SrSnO3 (cubic perovskite): setting the density by pressure

The question is which pressure brings the density of SrSnO3 (cubic perovskite) to 6.40 g/cm³, within 0.02 g/cm³. Calculations with PBEsol in Quantum ESPRESSO answer it. The set of possible settings is limited to 0, 2.5, 5 and 10 GPa.

The first run, at 0 GPa, gives 6.31 g/cm³. So far the result is too low. Since pressure raises the density, the next setting is 5 GPa. It gave 6.50 g/cm³. Fitting a straight line to the last two points puts the target at about 2.4 GPa. The run at 2.5 GPa, the nearest option, gives 6.40 g/cm³. The result lies within the tolerance. No further runs are needed.